## Finding the biaxial strain in the (001) plane that gives Mg2ZnO3 (I4/mmm) its wanted elastic constant C11

This search asks at which biaxial strain in the (001) plane Mg2ZnO3 (I4/mmm) reaches an elastic constant C11 of 318 GPa, within 3 GPa. Quantum ESPRESSO 7.5 with PBEsol supplies the values. The available runs use 0, +0.75, +1.5 and +2.25 %, and nothing lies in between.

The first run, at +1.5 %, gives 279 GPa. We need a second point, because the value is too low and one run does not show the way. At 0 % we get 317 GPa. The search ends here, since the result matches 318 GPa within the tolerance.